Surface energy of films with (010) faces and selection of a candidate

Among 11 films with (010) faces, a crystal with a surface energy of 1.48 J/m² ± 0.04 J/m² is sought. Candidates are calculated one after another using UPET at the PET-MAD-S 1.6+D3(BJ) level. The following values of mean nearest-neighbour distance were taken from earlier calculations on the candidates.

```
candidate           crystal structure    film  mean nearest-neighbour distance (Å)
Sr3P4(010)                       Fdd2   8.6 Å                                 2.58
NaLi2Sc3N3Cl3(010)                 Cm  10.0 Å                                 2.17
Sc4AlInN6(010)                   Cmmm  20.2 Å                                 2.14
ZnCd2Te3(010)                    Imm2  20.2 Å                                 2.69
Al2In2BAs5(010)                    Cm   6.0 Å                                 2.33
ZnCdSb3I(010)                      Cc  15.0 Å                                 2.73
In3AsP2(010)                     Imm2  19.2 Å                                 2.55
Li5AlO4(010)                     Pmmn  12.8 Å                                 1.82
AlGa2As3(010)                  Cmc2_1  10.4 Å                                 2.41
CdHg4TeSe4(010)                  Imm2   9.0 Å                                 2.62
MgZnF4(010)                      Cmmm  13.5 Å                                 1.96
```

For films with (010) faces, earlier results indicate that the surface energy is mostly lower where the mean nearest-neighbour distance is larger. The candidates are chosen on this basis.

NaLi2Sc3N3Cl3(010) was calculated first and yielded 1.43 J/m².

Being below the target, the result points to a smaller mean nearest-neighbour distance. For Sc4AlInN6(010) (mean nearest-neighbour distance 2.14 Å), the calculation gave 1.49 J/m².

The result lies within the tolerance, and the crystal is taken as the one that was looked for.